The in-plane stress of Co2GeSeS2 (P2_1) should come to 3.52 GPa (tolerance 0.80 GPa). The biaxial strain in the (010) plane is varied, and each setting is calculated with PET-OMat-S in UPET. We can set up runs at -2.4, -1.2, +1.2 and +2.4 % and at no other setting.

First run at -2.4 %: -8.77 GPa. So far the value is too low. Known from physics: more stretching needs more tensile stress. Next run uses +1.2 % and gives 3.48 GPa. That is within the tolerance of the target, so the search stops here.